## A target band gap among films that contain indium

Among 9 films that contain indium, we look for one with a band gap of 1.23 eV, to within 0.06 eV. Each candidate is calculated in turn, with PBEsol in VASP.

We start from known values. Earlier calculations give the following mean nearest-neighbour distances:

| candidate | crystal structure | film | mean nearest-neighbour distance (Å) |
|---|---|---|---|
| GaInP2(110) | I-42d | 4.0 Å | 2.343 |
| InCd2Au(100) | – | 7 Å, Cd at the surface | 2.935 |
| InAgSe2(11-20) | R-3m | 5.9 Å | 2.694 |
| AlGaInAs3(11-20) | P3m1 | 6.2 Å | 2.476 |
| Ga2InAs2P(100) | Imm2 | 4.0 Å | 2.385 |
| AlInB2Sb4(010) | Cm | 8.1 Å | 2.381 |
| AlIn2As3(100) | I-4m2 | 10.5 Å | 2.540 |
| AlInO3(10-10) | P6_3/mmc | 8.5 Å | 1.906 |
| In2O3(100) | C2/m | 5.8 Å | 2.091 |

Among films that contain indium, a larger mean nearest-neighbour distance mostly goes with a smaller band gap, according to earlier results. That helps us pick the next candidate.

1. We begin with InCd2Au(100), which gives 0.00 eV.
2. Below the target, so we choose AlInB2Sb4(010), whose mean nearest-neighbour distance of 2.381 Å is smaller, and obtain 0.31 eV.
3. That is too low, so next we take a crystal with a smaller mean nearest-neighbour distance: In2O3(100), whose mean nearest-neighbour distance is 2.091 Å. It gives 0.79 eV.
4. Since the result is below the target, we pick AlInO3(10-10), with a smaller mean nearest-neighbour distance of 1.906 Å. Result: 1.37 eV.

Let's close this search. Our rule and the runs so far tell us the right crystal should sit between 1.906 Å and 2.091 Å in mean nearest-neighbour distance. There is no remaining candidate in that interval. Of everything we computed, AlInO3(10-10) came closest, with 1.37 eV.